Objective: find the biaxial strain in the (100) plane at which the density of SrPdO2 (P4/mmm) reaches 6.59 g/cm³, within 0.01 g/cm³. Method: PBEsol calculations in VASP. The accessible settings are limited to -1, 0, +1 and +2 %.

At +1 %, the first result is 6.69 g/cm³. Value so far: too high. Known behaviour: stretching a crystal usually lowers its density. Next setting: +2 %, result 6.59 g/cm³. The target of 6.59 g/cm³ is met within tolerance, and the search stops here.